At what pressure does the lattice parameter a of WMoO6 (P4/mmm) reach 3.80 Å, within 0.01 Å? We answer this with r2SCAN calculations in VASP 6.6.1. Runs are limited to 0, 4, 8 and 16 GPa, and no intermediate settings are available.

A first calculation is made at 8 GPa and gives 3.76 Å. So far the value is too low. It is known that pressure usually shortens the lattice parameters. The search therefore moves to 4 GPa, which gives 3.78 Å. Drawing a straight line through the two most recent points gives about 0.0 GPa for the target. The closest setting we can use is 0 GPa, and it yields 3.80 Å. This lies within the tolerance, and the search is complete after three runs in total.